This section determines the share of Bi replaced by Sb for which BaSrBi6 (P4/mmm) has a mean nearest-neighbour distance of 3.53 Å, with a tolerance of 0.01 Å. The calculations were done with VASP at the PBEsol level. Settings other than 0, 16.7, 50, 83.3 and 100 % cannot be run.

The first run, at 100 %, gives 3.41 Å. Because the first run was made at an end setting and gave a value below the target, the search can continue on one side only. The next run uses 83.3 % and gives 3.42 Å. Continuing in the same direction, a run at 50 % gives 3.48 Å. A straight line through the last two runs reaches the target at about 22 %. The nearest available setting is 16.7 %, which gives 3.49 Å. The last step went in the right direction but not far enough, so the next run is at 0 %. It gives 3.53 Å. Result: 0 %, with 3.53 Å. The target of 3.53 Å is met after five runs.

The table below gives the complete sequence of runs.

<table>
<tr><th>share replaced (%)</th><th>mean nearest-neighbour distance (Å)</th></tr>
<tr><td>100</td><td>3.41</td></tr>
<tr><td>83.3</td><td>3.42</td></tr>
<tr><td>50</td><td>3.48</td></tr>
<tr><td>16.7</td><td>3.49</td></tr>
<tr><td>0</td><td>3.53</td></tr>
</table>